Which of 10 crystals that contain beryllium has a minimum direct gap of 2.270 eV, within a tolerance of 0.100 eV? To answer this, the minimum direct gap of individual candidates is calculated in turn with r2SCAN in VASP.

Previous calculations have established the mean nearest-neighbour distance of each candidate. The table below presents these values.

```
candidate,mean nearest-neighbour distance (Å)
Be5HgTe6 (Cm),2.476
ZnBeSn2As4 (I-4),2.392
Be2TeSe (P-4m2),2.317
BeCd4Te3Se2 (Cm),2.574
BeSe (NiAs type),2.458
KBe2BBr2O3 (R32),1.836
Zn3Be2HgS6 (P3m1),2.243
ZnBeS2 (I-42d),2.173
Be4TeSe3 (P-43m),2.280
Be2Cd3Te5 (R3m),2.626
```

In selecting candidates, use is made of the observation, based on earlier results for crystals that contain beryllium, that a larger mean nearest-neighbour distance is mostly associated with a smaller minimum direct gap.

Starting with Be2Cd3Te5, the calculated minimum direct gap is 1.542 eV. The result is below the target, which points to a crystal with a smaller mean nearest-neighbour distance. For Be5HgTe6, with a mean nearest-neighbour distance of 2.476 Å, the value obtained is 2.208 eV. As this value is within the tolerance of the target, the search is concluded, and this crystal is the one sought.